# Tuning the band gap of ZnSnAs2 (I-42d) by biaxial strain in the (001) plane

This section finds, by HSE12s calculations in VASP, the biaxial strain in the (001) plane at which the band gap of ZnSnAs2 (I-42d) comes within 0.007 eV of 0.729 eV. Calculations are available only at -1, -0.5, 0, +0.5 and +1 %.

The search begins at 0 % with a result of 0.845 eV. Above target, direction unknown. A second run at -0.5 % gives 0.861 eV. That step went the wrong way, so the setting is changed to the other side, +0.5 %. Result: 0.787 eV. A straight line through the last two results puts the target near +1.28 %. At +1 %, the nearest setting available, the value is 0.729 eV. This satisfies the tolerance for the target value 0.729 eV, and the search ends after four runs.